# Progress report: searching crystals that contain selenium for a chosen minimum direct gap

The question is which of 12 crystals that contain selenium has a minimum direct gap of 1.167 eV, within 0.090 eV. We calculate the minimum direct gap with HSE06 in VASP, one candidate at a time. Before these calculations, the structures had already been relaxed with PBE.

The following table lists the mean atomic mass of each candidate, known before the search.

| candidate | structure | mean atomic mass (u) |
|---|---|---|
| CdSnSe2 | P3m1 | 97.27 |
| Mg2Zn3Se5 | R3m | 63.96 |
| NaLi2ZrCuSe4 | P-42m | 56.39 |
| MgZnSe2 | P6_3mc | 61.91 |
| SnPb2Te2Se | P-3m1 | 144.55 |
| CdPb4Te2Se3 | Cm | 143.33 |
| NaMn2InSe4 | I-42m | 70.45 |
| NaYSe2 | R-3m | 67.46 |
| Li2ZnSnSe4 | I-4 | 64.23 |
| Zn5CdSe3S3 | P3m1 | 64.37 |
| BaPSe3 | P2_1/c | 81.04 |
| CsReSe4 | I4_1/amd | 105.83 |

We let earlier results guide the search. For crystals that contain selenium, those with a higher mean atomic mass have mostly shown a smaller minimum direct gap. The first candidate is MgZnSe2, and its minimum direct gap comes out as 2.620 eV. The result is above the target, which points to a crystal with a higher mean atomic mass. Next is CsReSe4 (105.83 u), giving 1.182 eV. This is within the tolerance, so this crystal is the one sought.